**Which biaxial strain in the (110) plane gives the band gap we want for Ba2TiSnO6 (P4/mmm)**

Goal: find the biaxial strain in the (110) plane that brings the band gap of Ba2TiSnO6 (P4/mmm) to 2.683 eV, give or take 0.030 eV. Method: PBEsol, code: VASP. Only -3, -1.5, 0, +1.5 and +3 % are available as settings for a run.

The first run, at 0 %, gives 2.383 eV. Too low, but one point says nothing about the direction. A second run at +3 % gives 1.997 eV. Fitting a straight line to the last two runs gives an estimate of about −2.3 %. We take −3 %, as close as we can get, and obtain 2.669 eV. That is within the tolerance, so the search ends here.